The target was a volume per atom of 10.276 Å³, within 0.010 Å³, for TaMoN2 (Imm2), to be reached by choosing the strain along [010] under uniaxial stress. The calculations were done with PBEsol in VASP. No runs were possible at settings other than -2.4, -1.2, 0, +1.2 and +2.4 %.

At +2.4 %, the first result was 10.342 Å³. The last value was too high. The next setting, 0 %, was taken from the side indicated by the fact that stretching a crystal usually gives it more volume, and the run gave 10.218 Å³. The straight line through the two latest points met the target at about +1.1 %. At +1.2 %, the nearest available setting, the result was 10.279 Å³. That value was close enough to 10.276 Å³, and the search stopped there, having taken three runs.